Which of 9 crystals that contain titanium has a density of 8.54 g/cm³, within 0.20 g/cm³? To answer this, we calculate the density of one candidate after another with PET-OMat-S in UPET. The mean atomic mass of each candidate is already known and is listed below.

```json
[
  {"candidate": "KBaTi2O6 (Fm-3m)", "mean atomic mass (u)": 36.8},
  {"candidate": "Ti3Co3SiGe2 (P-6)", "mean atomic mass (u)": 54.9},
  {"candidate": "TiVCN (R3m)", "mean atomic mass (u)": 31.2},
  {"candidate": "Hf2TiVO8 (Pm)", "mean atomic mass (u)": 48.6},
  {"candidate": "HfTiVN3 (Imm2)", "mean atomic mass (u)": 53.2},
  {"candidate": "TiNbAl2Pt4 (P4/mmm)", "mean atomic mass (u)": 121.9},
  {"candidate": "Hf2Ti3N5 (R-3m)", "mean atomic mass (u)": 57.1},
  {"candidate": "Ti8Ge7C (F-43m)", "mean atomic mass (u)": 56.5},
  {"candidate": "HfTiPb2N4 (Cm)", "mean atomic mass (u)": 87.1}
]
```

Among crystals that contain titanium, a higher mean atomic mass has mostly gone together with a higher density in earlier results. We use this tendency to choose among the candidates. For Hf2Ti3N5, the first candidate, the density is found to be 9.05 g/cm³. The result exceeds the target. We therefore turn to HfTiVN3, whose mean atomic mass is lower at 53.2 u, and obtain 8.66 g/cm³. This meets the requirement, and the search is complete after two runs.